# Searching among films with (100) faces that contain oxygen for a target electron affinity

In this section I try to find which of 10 films with (100) faces that contain oxygen has an electron affinity of 2.3 eV to within 0.1 eV, calculating the electron affinity of one candidate after another with PBE in SIESTA. For the structures, I used geometries that had been relaxed earlier with PBEsol. Earlier calculations provide the band gap of all the candidates, and these values are collected in the following table.

```
candidate       crystal structure                    film  band gap (eV)
Sr2ZrTiO6(100)               I4/m                   8.4 Å           2.96
Y2O3(100)                    C2/m                  11.3 Å           3.71
Mg4ZnO5(100)                 C2/m                  17.2 Å           0.21
Zr3S2O4(100)                    –   8 Å, S at the surface           1.35
SiO2(100)                       –  10 Å, O at the surface           4.53
MgTaNbO6(100)             P-42_1m                   9.5 Å           2.78
LaClO(100)                 P4/nmm                   6.1 Å           4.01
SrCaTi2O6(100)              I-42m                   8.1 Å           2.49
Ga2O3(100)                   C2/m                   6.0 Å           2.20
Si5S2O8(100)                    –  10 Å, S at the surface           0.74
```

For films with (100) faces that contain oxygen, earlier results indicate that a larger band gap usually goes together with a smaller electron affinity. This helped in deciding which candidate to try.

The first candidate is SrCaTi2O6(100), whose electron affinity comes out as 3.5 eV. Since the result is too high, I chose a crystal with a larger band gap next, namely LaClO(100) (4.01 eV), and it gives 1.1 eV. According to a straight line through the last two results, a band gap of about 3.25 eV should meet the target. The closest of the remaining crystals is Sr2ZrTiO6(100), with 2.96 eV, which gives 2.7 eV. The result is too high, which points to a larger band gap. The next candidate is therefore Y2O3(100), with a band gap of 3.71 eV, and it gives 1.2 eV. After four runs, the search ends without a match. Judging from the results so far and the rule that guided the search, the crystal we are looking for should have a band gap between 2.96 eV and 3.71 eV, yet none of the candidates still untried falls in that range. The closest result came from Sr2ZrTiO6(100), with 2.7 eV.